For ZrTiSn2S8 (single layer), which biaxial strain in its plane gives a film height of 2.95 Å, within 0.01 Å? Each run is a PBE calculation in CP2K. Runs can be made only at 0, +0.75, +1.5 and +3 %. Settings in between cannot be run.

At 0 %, the first run gives 2.97 Å. A value that is too high at an end setting leaves one direction open. The search takes that direction. +0.75 % gives 2.95 Å. The tolerance is met. The search stops here.